We have 15 point defects in crystals that contain aluminium and want one whose maximum gap near the Fermi level is 2.1 eV, plus or minus 0.1 eV. One candidate at a time, we calculate it with r2SCAN in the unnamed code. We can start from what earlier calculations tell us, namely the change in volume per atom of each candidate:

| candidate | crystal structure | defect | change in volume (%) |
|---|---|---|---|
| Al2InN3 | Cm | O-doped, cell of 36 atoms | 0.31 |
| Al5As2P3 | I-4m2 | Si-doped, cell of 50 atoms | −0.64 |
| LuScAl2O6 | P-3m1 | F-doped, cell of 30 atoms | 1.12 |
| Al4GaP5 | Imm2 | Ge-doped, cell of 30 atoms | 0.09 |
| Al2Ga3InN6 | Cm | O-doped, cell of 36 atoms | 0.85 |
| Al5In2As4P3 | R3m | S-doped, cell of 42 atoms | −0.10 |
| ZnAl2O4 | spinel | Ni-doped, cell of 56 atoms | 0.23 |
| Al2O3 | R-3c | Cr-doped, cell of 40 atoms | 0.95 |
| AlGa5P6 | P3m1 | Zn-doped, cell of 48 atoms | −0.23 |
| AlN | wurtzite | In-doped, cell of 48 atoms | 1.80 |
| AlGa2InO6 | R3 | Hg-doped, cell of 40 atoms | 3.08 |
| LaAlO3 | Imma | Sn-doped, cell of 40 atoms | 3.17 |
| AlAgTe2 | I-42d | Sn-doped, cell of 32 atoms | −0.57 |
| Sr2NbAlO6 | Fm-3m | Ga-doped, cell of 40 atoms | 1.00 |
| Mg2Al3GaO8 | R-3m | Co-doped, cell of 28 atoms | −0.03 |

So for point defects in crystals that contain aluminium, the earlier results suggest a rule: when the change in volume per atom is larger, the maximum gap near the Fermi level is mostly larger too. We use that to pick candidates.

1. So we try Ni-doped ZnAl2O4 first, and the maximum gap near the Fermi level is 1.8 eV.
2. Since that's too low, we look for a larger change in volume per atom. For O-doped Al2InN3 the change in volume per atom is 0.31 %, and the result is 1.9 eV.
3. The result is below the target, so we pick a crystal with a larger change in volume per atom, namely O-doped Al2Ga3InN6 at 0.85 %, and get 2.0 eV.

This is close enough to the target of 2.1 eV, so the search can stop with this crystal.